The aim was to find, among 10 films that contain niobium, a crystal whose density of states near the Fermi level is 0.835 states/eV per atom to within 0.030 states/eV per atom. Each candidate was calculated separately using PBEsol in GPAW 26.7.0. The table below gives the mean nearest-neighbour distance of the candidates, taken from earlier calculations.

| candidate | crystal structure | film | mean nearest-neighbour distance (Å) |
|---|---|---|---|
| TaNbCS(010) | Imm2 | 4.7 Å | 2.23 |
| ScNbC2(10-10) | R-3m | 5.5 Å | 2.05 |
| NbWSi4(100) | Cmmm | 6.9 Å | 2.57 |
| NbW(110) | Cmme | 9.2 Å | 2.63 |
| TiNbSi3Ge(100) | C2 | 8.4 Å | 2.57 |
| NbMo(100) | P2/m | 6.5 Å | 2.61 |
| Ta5NbC6(100) | C2/m | 14.2 Å | 2.18 |
| Ta2NbN3(10-10) | P-62m | 18.0 Å | 2.05 |
| Ta2NbSi6(001) | C222 | 6.6 Å | 2.60 |
| HfTiNb2C4(010) | C2/m | 7.9 Å | 2.13 |

As a guide, earlier results for films that contain niobium suggest that a larger mean nearest-neighbour distance usually goes with a higher density of states near the Fermi level, and candidates are chosen on that basis.

For the first candidate, NbMo(100), the density of states near the Fermi level comes out as 1.166 states/eV per atom.

The value is too high. Moving to a smaller mean nearest-neighbour distance, the next candidate was TaNbCS(010), with 2.23 Å, and it gave 0.730 states/eV per atom.

The value is too low. Moving to a larger mean nearest-neighbour distance, the next candidate was NbWSi4(100), with 2.57 Å, and it gave 0.802 states/eV per atom.

That is too low, so the next candidate should have a larger mean nearest-neighbour distance: Ta2NbSi6(001), at 2.60 Å. It gave 0.846 states/eV per atom.

The result agrees with 0.835 states/eV per atom, which identifies this crystal as the one sought.